Searching crystals of space group C2/m for a target effective electron mass

The aim is to find, among 8 crystals of space group C2/m, one whose effective electron mass is 0.271 mₑ to within 0.005 mₑ. Each candidate is calculated in turn with revPBE, using SIESTA. Below is the band gap of each candidate, as found in earlier calculations.

| candidate | band gap (eV) |
|---|---|
| MgSiO3 | 4.05 |
| Al2Ga2SnO8 | 2.21 |
| Mg2ZnCd3O6 | 0.66 |
| Sr2HfSnN4 | 0.95 |
| Mg3ZnCd2O6 | 1.38 |
| In2SiGeO7 | 1.88 |
| In2Ge2O7 | 1.41 |
| ZnSiO3 | 2.68 |

Earlier results for crystals of space group C2/m show that those with a larger band gap mostly have a larger effective electron mass, which helps choose where to look next. The search begins with MgSiO3. Its effective electron mass is 0.368 mₑ. The value lies above the target, and ZnSiO3, whose band gap of 2.68 eV is smaller, is tried next. The result is 0.308 mₑ. Following a straight line through the two latest results, we aim for a band gap of about 1.84 eV. That points to In2SiGeO7 (1.88 eV), which gives 0.274 mₑ. The calculation for In2SiGeO7 gives 0.274 mₑ and meets the target. The search took three runs.